Target: a density of 2.68 g/cm³, within 0.40 g/cm³, for one of 9 crystals that contain carbon. Calculations are done one at a time with PBE in ABINIT.

Known mean atomic masses of the candidates:

```
candidate  structure  mean atomic mass (u)
MgAl2C2        P-3m1                 20.46
HfC        rock salt                 95.25
TaVMo2C4         R3m                 58.98
CdCO3           R-3c                 34.48
ScInHgC2       P-4m2                 76.88
HfC           P6_3mc                 95.25
Ta6CN2          P312                125.08
Ti4ZnGaC2      P-6m2                 43.82
Si2C            P3m1                 22.73
```

For crystals that contain carbon, earlier results link a higher mean atomic mass with a higher density in most cases. Candidates are picked with this in mind.

First candidate: Ta6CN2, with a density of 15.28 g/cm³. The result is above target. Next comes MgAl2C2, whose mean atomic mass is lower at 20.46 u, and it gives 2.92 g/cm³. That matches. Search done after two runs.